In this exercise we ask at which shear strain between [11-20] and [1-100] the band gap of ZnCd3Se4 (P3m1) reaches 0.50 eV, within 0.01 eV. We answer the question with PBE calculations in GPAW. The calculations in this exercise can only be run at the following settings: 0, +1.5, +3 and +4.5 %.

As a starting point we take 0 %, and the result is 0.55 eV. Since the first run already sat at an end of the range and came out too high, the search can only move the other way. +3 % gives 0.50 eV. This meets the target of 0.50 eV within the tolerance, and the search is complete.